The task is to find the strain along [0001] under uniaxial stress at which CoNiSi4 (R-3m) has a mean nearest-neighbour distance of 2.3135 Å, to within 0.0010 Å. The calculations use PW91 in SIESTA 5.4.2. The calculations can be set up for the following settings and no others: -1.5, 0, +1.5 and +3 %.

A first run at 0 % returns 2.3228 Å. The value so far is too high. Since stretching a crystal usually moves its atoms apart, the next run uses -1.5 %. It gives 2.3128 Å.

The deviation from the target of 2.3135 Å is within the tolerance, so no further runs are needed. An interpolation between the runs places exactly 2.3135 Å at about -1.40 %.